**Which biaxial strain in the (110) plane gives AlAs (zinc blende) the minimum direct gap we want**

The question is at which biaxial strain in the (110) plane the minimum direct gap of AlAs (zinc blende) reaches 2.38 eV, within 0.02 eV. I answered it with G0W0@LDA calculations in ABINIT 10.8.3. The structures were not relaxed with the method used here. That step was done with PBEsol. Any run would have to use one of -0.75, 0, +0.75 and +1.5 %.

At 0 %, the first result is 2.55 eV.
This is too high. I needed a second point to see the direction. At +0.75 % I get 2.39 eV.
That is within the tolerance, so the search stops here.